**Searching crystals of space group Pa-3 for a target density**

This search covers 12 crystals of space group Pa-3. The goal is a density of 9.85 g/cm³, within 0.30 g/cm³. Each candidate is calculated in turn with PBEsol in Quantum ESPRESSO. For every candidate, the mean atomic mass is already available. The list follows.

```
candidate  mean atomic mass (u)
GaSb                       95.7
AuSb2                     146.8
CdO2                       48.1
SiO2                       20.0
ReTe2                     147.1
MgTe2                      93.2
SiS2                       30.7
SiAs2                      59.3
SiP2                       30.0
CdTe2                     122.5
PdF2                       48.1
MgSe2                      60.7
```

Among crystals of space group Pa-3, a higher mean atomic mass usually goes with a higher density. The search uses this to pick the next candidate.

First, GaSb is calculated. It gives 6.14 g/cm³. This lies below the target. Next is ReTe2, whose mean atomic mass is higher, at 147.1 u. Its result is 10.69 g/cm³. The last two results, joined by a straight line, suggest a mean atomic mass of about 137.6 u. AuSb2 is nearest among those left, at 146.8 u. It gives 9.84 g/cm³. This matches the target of 9.85 g/cm³ within the tolerance. The search ends with this crystal.